### Finding the pressure at which Si2GeO6 (C222) reaches a target lattice parameter a

At which pressure does the lattice parameter a of Si2GeO6 (C222) come to 5.170 Å, within 0.007 Å? This is determined with PBE in VASP 6.6.1. Runs exist for 0, 3, 6 and 12 GPa and for no other setting.

The calculation at 12 GPa comes first and gives 5.030 Å.

Because pressure usually shortens the lattice parameters, a value that is too low calls for 3 GPa. This gives 5.129 Å.

From a straight line through the last two results, the target lies at about −0.7 GPa. We run at 0 GPa, the nearest setting available, and obtain 5.168 Å.

This is within tolerance of the target, and the search ends.

The table below gives every run in chronological order.

```
pressure (GPa)	a (Å)
12	5.030
3	5.129
0	5.168
```